Among 8 films that contain cobalt, I searched for the one whose net spin moment per atom is 2.3 μB, with a tolerance of 0.1 μB. I calculated the net spin moment per atom for each candidate in turn using PBE in VASP 6.6.1.

The following table shows the density of states near the Fermi level of the candidates, as known from earlier calculations.

| candidate | crystal structure | film | DOS within 0.2 eV of the Fermi level (states/eV per atom) |
|---|---|---|---|
| MnFe2Co2(001) | C2/m | 4.5 Å | 1.153 |
| Hf2CoNiSi2(110) | – | 8 Å, Ni at the surface | 0.795 |
| Al2Co(10-10) | P-3m1 | 4.8 Å | 0.837 |
| Fe6CoPd(010) | – | 8 Å, Pd at the surface | 0.934 |
| CrCoSi2(001) | P2_1 | 13.7 Å | 0.654 |
| Fe3Co2Ni(110) | P4/mmm | 8.1 Å | 0.727 |
| FeCo4(001) | Immm | 6.3 Å | 1.123 |
| Co2CuAg(110) | P4mm | 7.6 Å | 0.715 |

I chose the next candidate based on earlier results for films that contain cobalt, where a higher density of states near the Fermi level usually comes with a larger net spin moment per atom.

I began the search with FeCo4(001) and obtained 1.9 μB.

This was too low, so I chose a crystal with a higher density of states near the Fermi level next: MnFe2Co2(001), whose density of states near the Fermi level is 1.153 states/eV per atom. It gave 2.3 μB.

I took this crystal as the answer, having made two runs.